Which value of the pressure gives LiNbO3 (R3c) the wanted maximum zone-centre phonon frequency without LO shift

The aim was a maximum zone-centre phonon frequency without LO shift of 886 cm⁻¹ for LiNbO3 (R3c), within 1 cm⁻¹, by varying the pressure. Calculations used PBEsol in VASP. Only 0, 1.5, 3 and 6 GPa are available as settings for the runs.

A first calculation at 0 GPa yields 877 cm⁻¹. An extreme setting was tried first. It gave a value that was too low, which left settings on one side only. The second run, with 1.5 GPa, gave 882 cm⁻¹.

From a straight line through the last two results, the target lies at about 2.7 GPa. At 3 GPa, the closest setting, the value is 886 cm⁻¹. The search stops here, since the result matches 886 cm⁻¹ within the tolerance.